# TaPbSe2 (P-6m2): the strain along [11-20] under uniaxial stress that gives a chosen volume per atom

This section asks which strain along [11-20] under uniaxial stress gives TaPbSe2 (P-6m2) a volume per atom of 23.396 Å³, within 0.020 Å³, and answers it with PBEsol calculations in the unnamed code. Calculations can be done at -3, -2, -1 and 0 % and at no other setting.

The first run, at 0 %, gives 23.662 Å³.
It is known that stretching a crystal usually gives it more volume. With the current value too high, the search continues at -1 %, which yields 23.529 Å³.
A linear estimate from the last two runs puts the target at about -2.0 %. The nearest available setting, -2 %, gives 23.391 Å³.
This is within the tolerance, and the search ends.